**Selecting one of the crystals that contain aluminium by its maximum zone-centre phonon frequency without LO shift**

The search looks among 11 crystals that contain aluminium for one with a maximum zone-centre phonon frequency without LO shift of 748.94 cm⁻¹, within 20.00 cm⁻¹. Each candidate is calculated in turn with PBEsol in the unnamed plane-wave code.

Earlier calculations give the mean nearest-neighbour distance of each candidate. The table below lists them.

```
candidate    structure  mean nearest-neighbour distance (Å)
Ta2Al3Co          R-3m                                 2.58
AlRu2Mo        Heusler                                 2.62
TiAl2Ru          F-43m                                 2.64
Al2InB2N5          R3m                                 1.72
ScAlO3            R-3c                                 1.91
Ti3Al2WC2         P3m1                                 2.27
AlMoN2            P3m1                                 1.90
Zr2TiAl         P4/mmm                                 2.99
ScAlCu2SeS3         P1                                 2.30
Al3Co4Si            R3                                 2.32
TaAlCoRh          P4mm                                 2.53
```

The search was guided by earlier results for crystals that contain aluminium. In these, the maximum zone-centre phonon frequency without LO shift is mostly lower where the mean nearest-neighbour distance is larger. Al3Co4Si is calculated first. Its maximum zone-centre phonon frequency without LO shift comes out as 429.14 cm⁻¹. This is too low. A crystal with a smaller mean nearest-neighbour distance is next. This is AlMoN2, with a mean nearest-neighbour distance of 1.90 Å. It gives 732.32 cm⁻¹. This is the crystal that was looked for. No further crystals were checked.